**Screening crystals that contain tantalum for a target formation energy**

We screen 13 crystals that contain tantalum for a formation energy of -1.949 eV/atom, within 0.080 eV/atom, calculating one candidate after another with PBE in Quantum ESPRESSO. The table lists the mean nearest-neighbour distance of the candidates, taken from earlier calculations.

```
candidate	structure	mean nearest-neighbour distance (Å)
TaNbN2	P31m	2.0901
Ta2N	P-31m	2.1558
Ta3Nb3Sb2	R-3	2.7167
TaVN2	P31m	2.0188
TaNbAg2O6	R3	2.0345
TaNbCN	P4/mmm	2.2211
HfTa5C6	P-3m1	2.2430
TiTa4WC6	P3m1	2.2111
HfTi2TaN4	P3m1	2.1742
NaLiTa2O6	R3	1.9976
RbLiTa2O6	R32	2.1315
TaW3O8	Pmmm	1.9949
SrLi2Ta2O7	I4/mmm	2.0501
```

For crystals that contain tantalum, earlier results show mean nearest-neighbour distances and formation energies rising together in most cases, and the choice of candidates follows this.

We start with TaVN2, which gives -1.082 eV/atom.

This is too high, so a crystal with a smaller mean nearest-neighbour distance is next: TaW3O8, at 1.9949 Å. It gives -1.989 eV/atom.

With the target of -1.949 eV/atom met within tolerance, this crystal ends the search. In total, two runs were made.